### Search over share of Si replaced by Al for a target lattice parameter c in Co3NiSi4 (R3)

This section describes a search for the share of Si replaced by Al that brings the lattice parameter c of Co3NiSi4 (R3) to 7.680 Å, within a tolerance of 0.007 Å. All runs used r2SCAN in VASP 6.6.1. Runs could be performed only at 0, 6.25, 12.5 and 25 %.

The first run, at 25 %, gives 7.775 Å. Because the first run was made at an extreme setting and its value came out too high, the search can move in one direction only. With 6.25 %, the result is 7.683 Å. This is within the tolerance of the target, and the search ends here.